Searching among crystals that contain phosphorus for a set value of volume per atom

The goal is to find, among 12 crystals that contain phosphorus, a crystal with a volume per atom of 29.264 Å³. A deviation of 1.000 Å³ is accepted. The volume per atom of each candidate is computed separately with vdW-DF-cx in SIESTA.

The following table gives the mean atomic mass of all candidates. These values were available before the search.

\begin{tabular}{lr}
\hline
candidate & mean atomic mass (u) \\
\hline
InP (zinc blende) & 72.9 \\
Al2AsP (R3m) & 40.0 \\
Y2AsPS8 (I-4m2) & 45.0 \\
ZnSiAsP (R3m) & 49.8 \\
SrPbPI (Pmm2) & 113.2 \\
Hg2PI (R3m) & 139.8 \\
BP (P6\_3/mmc) & 20.9 \\
Al3CuP2Se2 (P-4m2) & 45.5 \\
AlIn2P3 (P-3m1) & 58.3 \\
Ga2PN (P-6m2) & 46.1 \\
BaPbPI (Pmm2) & 125.6 \\
CaPbPI (Pmm2) & 101.3 \\
\hline
\end{tabular}

Among crystals that contain phosphorus, a higher mean atomic mass mostly goes with a larger volume per atom. The search uses this rule to choose the next candidate.

We start with Ga2PN. The calculation gives 19.763 Å³. Too low, so we move to a higher mean atomic mass. The candidate is CaPbPI, at 101.3 u. The calculation yields 40.155 Å³. A straight line through the last two results puts the target at a mean atomic mass of about 71.8 u. Of the crystals left, InP comes nearest with 72.9 u, and it gives 26.112 Å³. After three runs, the screening stops without a suitable crystal. The wanted mean atomic mass should lie between 72.9 u and 101.3 u, given the results and the rule that guided the search. No candidate left to try falls inside this window. The nearest value came from InP, with 26.112 Å³.